Searching crystals of space group Immm for a target effective hole mass

I look among 8 crystals of space group Immm for one with an effective hole mass of 0.376 mₑ within 0.050 mₑ, calculating each candidate in turn with PBE in FLEUR MaX-R8.1. All structures come from an earlier relaxation with PBEsol. The band gap of each candidate is known from earlier calculations and is listed below.

| candidate | band gap (eV) |
|---|---|
| Mg3Cd2O5 | 1.466 |
| Y2Ga3N5 | 0.366 |
| YSc2Al2N5 | 0.547 |
| Sc3Al2N5 | 0.600 |
| Li2AgCl3 | 2.655 |
| KNa2Cl3 | 5.049 |
| SiSn3O8 | 1.478 |
| Mg2SnS3 | 0.907 |

Among crystals of space group Immm, those with a larger band gap have mostly shown a larger effective hole mass in earlier results. I relied on this when selecting candidates. Starting with Y2Ga3N5, I obtain an effective hole mass of 0.204 mₑ. The last result falls short, so I turn to Sc3Al2N5, whose band gap of 0.600 eV is larger. This gives 0.415 mₑ. With this result, the search is complete. This is the crystal I was after.